A value of the pressure is sought for which ZrN (rock salt) has a lattice parameter a of 4.5842 Å, within 0.0030 Å. The lattice parameter a is calculated with CHGNet 0.3.0 using the chgnet package. Only the settings 0, 2, 4, 6 and 8 GPa can be used for runs.

Starting at 0 GPa, the calculation yields 4.6148 Å. So far the value is too high. It is known that pressure usually shortens the lattice parameters, and the search is therefore moved to 4 GPa, where 4.5838 Å results. The tolerance is met, and no further runs are needed. In all, two runs were made.